Among 12 crystals of three elements, which one has a band gap of 0.604 eV, to within 0.090 eV? Candidates are calculated one after the other with PBE in GPAW 26.7.0. The crystal structures used in these calculations had previously been relaxed with r2SCAN. The table below gives the known mean atomic mass of every candidate.

| candidate | structure | mean atomic mass (u) |
|---|---|---|
| HfTiO4 | Pmmm | 48.4 |
| NbW2C3 | Cm | 82.8 |
| AlIn3O6 | R-3 | 46.7 |
| MgGeN2 | R3m | 31.2 |
| TaVO5 | Pm | 44.6 |
| SrSnO3 | cubic perovskite | 50.9 |
| MgZnO2 | C2/m | 30.4 |
| In3Cu5O4 | Cm | 60.5 |
| HfWO5 | Pmm2 | 63.2 |
| NaBrO3 | R3m | 30.2 |
| Ge4SnPb | P2_1 | 102.7 |
| Ta4Si7Ge | Imm2 | 82.8 |

Among crystals of three elements, a higher mean atomic mass has mostly been found together with a smaller band gap in earlier results, and the search is directed accordingly.

Ge4SnPb is taken as the first candidate. The calculated band gap is 0.000 eV. This is too low, so a crystal with a lower mean atomic mass is chosen next: NbW2C3, with a mean atomic mass of 82.8 u. It gives 0.000 eV. As the result is too low, a candidate with a lower mean atomic mass is taken next. For HfWO5 (63.2 u), the calculation gives 0.237 eV. On a linear estimate from the last two results, the target corresponds to a mean atomic mass of about 32.8 u. The candidate nearest to this is MgGeN2, at 31.2 u, and the calculation gives 0.291 eV. Since the result falls short of the target, the next candidate should have a lower mean atomic mass. NaBrO3, at 30.2 u, is selected and yields 3.522 eV. This is too high, so a crystal with a higher mean atomic mass is chosen next: MgZnO2, with a mean atomic mass of 30.4 u. It gives 2.283 eV. No candidate remains to be evaluated within the expected interval. The results obtained and the selection rule place the mean atomic mass of the wanted crystal between 30.4 u and 31.2 u, and no untried candidate lies there. The nearest value found was 0.291 eV, for MgGeN2.